revPBE calculations in ABINIT are used to identify, among 10 crystals of two elements, a crystal whose density equals 13.309 g/cm³ within 0.400 g/cm³. One candidate is calculated at a time.

For every candidate, the mean atomic mass is already available and is listed below.

```
candidate    structure  mean atomic mass (u)
WN             WC type                  98.9
TiO2          fluorite                  26.6
CaSi2             R-3m                  32.1
InP        zinc blende                  72.9
GeO2             Fd-3m                  34.9
AlAs       zinc blende                  51.0
BeAl           WC type                  18.0
InAs       zinc blende                  94.9
Si5C3            P-43m                  22.1
Mg3As2           P-3m1                  44.6
```

Among crystals of two elements, a higher density has mostly been found together with a higher mean atomic mass in earlier work. The selection is guided accordingly.

A value of 2.304 g/cm³ is obtained for BeAl, the first candidate. The result lies below the target, and the next candidate is therefore WN, whose mean atomic mass is higher at 98.9 u. A value of 15.755 g/cm³ is obtained. A linear estimate from the last two results puts the target near a mean atomic mass of 84.2 u. The nearest remaining candidate, InAs, with 94.9 u, yields 5.181 g/cm³. The search was concluded without a match. Based on the results obtained and the selection rule applied, the sought crystal is expected to have a mean atomic mass between 94.9 u and 98.9 u, but no untried candidate falls within this interval. The closest result, 15.755 g/cm³, was obtained for WN.